Which of 11 crystals of two elements has a band gap of 6.4 eV, within 0.2 eV? To answer this, the candidates are calculated one at a time with PBE0 in VASP 6.6.1. All structures had first been relaxed with PBE. The candidates and their known values of mean atomic mass are shown below.

| candidate | structure | mean atomic mass (u) |
|---|---|---|
| NaBr | rock salt | 51.4 |
| Si3N4 | P6_3/m | 20.0 |
| GaP | zinc blende | 50.3 |
| AlP | wurtzite | 29.0 |
| PbTe | P6_3/mmc | 167.4 |
| ZnSe | wurtzite | 72.2 |
| WO3 | P6/mmm | 58.0 |
| SiO2 | P4_12_12 | 20.0 |
| TiO2 | I4_1/amd | 26.6 |
| BaS | rock salt | 84.7 |
| Ge13Sn | Cm | 75.9 |

Earlier work on crystals of two elements gives a rule. A higher mean atomic mass mostly means a smaller band gap. The search follows this rule.

First, NaBr is calculated. The result is 6.0 eV.

This falls short of the target. The next crystal, GaP, has a lower mean atomic mass of 50.3 u. Its result is 3.0 eV.

The result for GaP goes the wrong way. The mean atomic mass is therefore not the only factor. The search continues. To bring the value up, we pick a crystal with a lower mean atomic mass: Si3N4, at 20.0 u. This gives 6.4 eV.

This crystal is the one sought. The search took three runs.